At which strain along [010] under uniaxial stress does the band gap of SiGe3N4O2 (P1) reach 3.16 eV, within 0.01 eV? Calculations with PBE+D3(BJ) in GPAW answer this. The structures used here were relaxed with PBE before these calculations were made. Only the values -1.6, -0.8, 0, +0.8 and +1.6 % can be sampled in the calculations.

We start at 0 %. The result is 3.09 eV.
The value is too low. With one run, the direction is not yet known. A second run at +0.8 % gives 3.04 eV.
A linear estimate from the last two runs puts the target near −1.12 %. The closest setting is −0.8 %. It gives 3.12 eV.
The last two runs, joined by a straight line, point to about −1.60 %. At −1.6 %, the nearest available setting, the result is 3.16 eV.
This meets the target of 3.16 eV within the tolerance. The search ends.

For reference, every run is listed below in the order it was made.

| strain (%) | band gap (eV) |
|---|---|
| 0 | 3.09 |
| 0.8 | 3.04 |
| −0.8 | 3.12 |
| −1.6 | 3.16 |